At which pressure does the lattice parameter c of TaVS5 (I4mm) reach 11.249 Å, give or take 0.050 Å? Calculations with PET-OMat-S in UPET can answer that. Results can be obtained for 0, 1, 2, 3 and 4 GPa and nothing in between.

The search opens at 2 GPa, with a result of 10.811 Å. The value so far is too low. Since pressure usually shortens the lattice parameters, the next setting to try is 1 GPa, which gives 11.025 Å. A straight line through the last two runs reaches the target at about 0.0 GPa. The nearest available setting is 0 GPa, which gives 11.222 Å. That is within the tolerance, so the search ends here after three runs.